Which biaxial strain in the (001) plane gives LaGdPd4 (F-43m) an in-plane stress of 2.05 GPa? A deviation of up to 0.30 GPa is accepted. The in-plane stress is calculated with PBEsol in VASP 6.6.1. Only -2, -1, +1 and +2 % are open to calculation.

We start at −1 % and get −1.45 GPa. The result is too low, and more stretching needs more tensile stress. So +1 % is the next setting. It yields 1.24 GPa. A linear estimate from the last two points gives about +1.6 %. We run the closest available setting, +2 %, and get 2.25 GPa. That is within the tolerance, so no further run is needed. Total: three runs.